## Progress on finding a wanted effective electron mass among crystals of 5 elements

We search 12 crystals of 5 elements for one with an effective electron mass of 0.32 mₑ, within 0.04 mₑ, and calculate the effective electron mass with WC in GPAW for one candidate at a time. These calculations start from structures that we relax beforehand with PBE. The table shows the band gap of every candidate, taken from earlier calculations.

| candidate | band gap (eV) |
|---|---|
| AlGa2In3AsP5 (P1) | 0.6 |
| Ag10P2S8ICl3 (Cm) | 1.1 |
| Na2LiGa3Se3S3 (P31c) | 0.9 |
| SrZrSnPbO6 (I-4) | 3.2 |
| Al2GaIn3As4P2 (C2) | 0.4 |
| MgZnSiGeO6 (R3) | 3.3 |
| LiTaNbAgO6 (C2) | 2.3 |
| LiZrTiBiO6 (Cm) | 2.9 |
| Sc2GaInCd2O8 (C2/m) | 1.7 |
| Al5GaIn6As2P10 (P1) | 1.0 |
| Ag10P2S8I3Cl (Cm) | 1.1 |
| Al3GaB2AsP5 (Cm) | 0.7 |

Among crystals of 5 elements, a larger band gap mostly goes with a larger effective electron mass, according to earlier results. The search uses this to pick candidates. We start with SrZrSnPbO6, which gives 0.42 mₑ. Too high. We therefore turn to LiTaNbAgO6, whose band gap is smaller at 2.3 eV, and obtain 1.14 mₑ. This time the rule of thumb fails: LiTaNbAgO6 moves the result away from the target. We keep in mind that band gap is not all that counts and go on. We are above the target and move to a smaller band gap: Na2LiGa3Se3S3, at 0.9 eV, yields 0.42 mₑ. By linear estimate from the last two results, the target lies near a band gap of 0.7 eV. The closest remaining candidate, Al3GaB2AsP5 at 0.7 eV, gives 0.31 mₑ. This crystal meets the criterion, and the search closes.